Matching a prescribed density within a set of crystals that contain iron

Aim: a crystal among 14 crystals that contain iron with a density of 6.30 g/cm³, within 0.20 g/cm³. Method: PBEsol in VASP, one candidate at a time.

The mean atomic mass is already known for each candidate:

| candidate | structure | mean atomic mass (u) |
|---|---|---|
| Fe5Pt | P-3m1 | 79.05 |
| La2FeCoO6 | C2/m | 48.86 |
| Fe3Cu5 | P4mm | 60.66 |
| Ti2MnAl2FeNi2 | P-4m2 | 47.23 |
| GaFeCo2 | Heusler | 60.86 |
| SrCaFeBiO6 | F-43m | 48.85 |
| Fe2NiW2 | Cmmm | 107.61 |
| FeSbAs | Pmn2_1 | 84.18 |
| FePO4 | P3_121 | 25.14 |
| Fe2Te3S | Pm | 87.76 |
| Fe5Co4Pd | P4/m | 62.14 |
| Fe3TeO6 | R-3 | 39.11 |
| CrFeAsP | P3m1 | 53.43 |
| CaTaFe4 | F-43m | 74.07 |

Among crystals that contain iron, a higher mean atomic mass has mostly gone with a higher density in earlier results. I let this guide my choice.

For the first candidate, Fe5Co4Pd, the result is 9.02 g/cm³. The value is above the target. I move to Fe3TeO6, whose mean atomic mass is lower (39.11 u), and obtain 5.81 g/cm³. Drawing a straight line through the last two results gives a mean atomic mass of about 42.63 u for the target. Of those left, Ti2MnAl2FeNi2 is closest, at 47.23 u. The result is 6.44 g/cm³. This is the crystal sought. The search is complete.